**Search among crystals of space group Pmn2_1 for a chosen mean nearest-neighbour distance**

PET-MAD-S 1.6 calculations in UPET are used to find, among 14 crystals of space group Pmn2_1, one with a mean nearest-neighbour distance of 1.9750 Å. A result within 0.0300 Å counts as a match. Candidates are calculated one by one.

The table below gives the known mean atomic mass of every candidate.

```
candidate  mean atomic mass (u)
GaInAsP                    72.6
GaBAsN                     42.4
GaAlN2                     31.2
NiPdGe2                    77.6
IrAsS                      99.7
HfTiSi2                    70.6
LiBiPCl                    70.6
PtIrGe2                   133.1
GaNiPdAs                   77.4
Nb4CN3                     53.2
ZnCdSe2                    83.9
Si2GeC                     35.2
IrSbS                     115.3
Cd2TeSe                   107.8
```

Earlier results for crystals of space group Pmn2_1 show that a higher mean atomic mass mostly goes with a larger mean nearest-neighbour distance. This guides the choice of candidates.

The search starts with PtIrGe2. The result is 2.4816 Å.

This is too high. A crystal with a lower mean atomic mass is next: NiPdGe2, with 77.6 u. It gives 2.4143 Å.

Too high. GaAlN2 is chosen next for its lower mean atomic mass of 31.2 u. The result is 1.9007 Å.

A straight line through the last two results puts the target at a mean atomic mass of about 37.9 u. Of the candidates left, Si2GeC comes nearest, with 35.2 u. It gives 2.0193 Å.

Search closed without a match after four runs. The results so far and the search rule put the wanted mean atomic mass between 31.2 u and 35.2 u. No untried candidate has a mean atomic mass in that interval. The closest result was that of Si2GeC, at 2.0193 Å.